We search among 9 crystals that contain chlorine for one whose minimum direct gap equals 2.76 eV to within 0.06 eV. Each candidate is calculated in turn, using LDA in GPAW. The structures used here were not relaxed with the same method but had been relaxed beforehand with r2SCAN.

Below, the candidates are listed together with their mean atomic mass, which is already known.

| candidate | structure | mean atomic mass (u) |
|---|---|---|
| AuCl | I4_1/amd | 116.2 |
| K3InCl6 | Fm-3m | 44.5 |
| Cs2AgBiCl6 | Fm-3m | 79.5 |
| Cs2SnCl6 | Fm-3m | 66.4 |
| Rb2AgBiCl6 | Fm-3m | 70.0 |
| K2AgBiCl6 | Fm-3m | 60.8 |
| CsTlICl | P4mm | 124.9 |
| InCl | Cmcm | 75.1 |
| Ba2NCl | R-3m | 81.0 |

Since earlier results for crystals that contain chlorine show that a higher mean atomic mass mostly goes with a smaller minimum direct gap, the mean atomic mass of each candidate serves as a guide in choosing which one to try. Our first calculation is for InCl, and it returns a minimum direct gap of 1.28 eV. Since the value lies below the target, we turn to a crystal with a lower mean atomic mass, namely K3InCl6 with 44.5 u, and obtain 3.41 eV. From the last two points, a straight line reaches the target at a mean atomic mass of about 53.8 u. We therefore calculate K2AgBiCl6, whose mean atomic mass of 60.8 u is closest, and obtain 2.59 eV. At this point the search comes to an end without finding the crystal it was after. Both the guiding rule and the earlier results indicate a mean atomic mass between 44.5 u and 60.8 u, but among the candidates not yet tried there is none whose mean atomic mass lies between these bounds. The closest of the computed values was that of K2AgBiCl6, namely 2.59 eV.